### Finding the strain along [0001] under uniaxial stress that gives Si5SnC6 (P3m1) the right band gap

The question is which strain along [0001] under uniaxial stress gives Si5SnC6 (P3m1) a band gap of 0.833 eV, within a tolerance of 0.007 eV. Each step is a calculation with PBE, carried out in GPAW. Because runs can only be performed at -2, -1, 0, +1 and +2 %, the question comes down to choosing among these settings.

The search begins at 0 %, where the result is 0.927 eV. This result is above the target, and one run alone cannot show which way the setting should move, so the next run is made at -1 %, giving 0.953 eV. Going that way made things worse, so the search switches sides and lands at +1 %, with a result of 0.888 eV. On a linear estimate, the target lies at about +2.7 %. The nearest setting that can be used is +2 %, and it gives 0.832 eV. That falls inside the tolerance, which brings the search to a close.

Here is the full set of runs, in the order in which they were performed.

| strain (%) | band gap (eV) |
|---|---|
| 0 | 0.927 |
| -1 | 0.953 |
| 1 | 0.888 |
| 2 | 0.832 |